We want to know at which biaxial strain in the (0001) plane the density of states near the Fermi level of ReMoSe2S2 (P-6m2) comes to 0.50 states/eV per atom, allowing 0.02 states/eV per atom either way. PBE+D3(BJ) calculations in VASP 6.6.1 will tell us. You can only run the calculation at the following settings: 0, +1.2, +2.4 and +3.6 %.

Starting at 0 %, we obtain 0.38 states/eV per atom.
With +1.2 %, the next run gives 0.45 states/eV per atom. This is the only direction left, because the first run used the last setting at one end of the range and its value was too low.
From a straight line through the last two points, the target should lie near +2.1 %. The closest setting we can use is +2.4 %, and there the result is 0.53 states/eV per atom.
No setting reaches the target. The neighbouring settings +1.2 % and +2.4 % give results on either side of 0.50 states/eV per atom, but neither is within the tolerance. The closest is +2.4 %, with 0.53 states/eV per atom. A straight line between the two results reaches 0.50 states/eV per atom at about +1.9 %.